This page records a search among 8 crystals that contain germanium for a density of 10.425 g/cm³, within 0.300 g/cm³. Each candidate is calculated in turn with revPBE in SIESTA. The candidates are listed with their known mean atomic mass.

\begin{tabular}{lr}
\hline
candidate & mean atomic mass (u) \\
\hline
CoPdPt2Si2Ge2 (I4mm) & 95 \\
Si2GeC (P3m1) & 35 \\
In2SiGeO7 (Cm) & 40 \\
Ti2GeO6 (C222) & 29 \\
PdPt3Si3Ge (Pm) & 106 \\
ZnGeN2 (P3m1) & 42 \\
Co4Si3Ge (R3) & 49 \\
Co3PdSi3Ge (Pm) & 55 \\
\hline
\end{tabular}

Earlier results for crystals that contain germanium show that those with a higher mean atomic mass mostly have a higher density. This was used to guide the choice of candidates.

For PdPt3Si3Ge, the first candidate, a density of 11.004 g/cm³ is calculated. The result is above the target. CoPdPt2Si2Ge2, whose mean atomic mass is lower (95 u), is calculated next, and 10.463 g/cm³ is obtained. The search is complete at this point. The crystal sought is this one, found after two runs.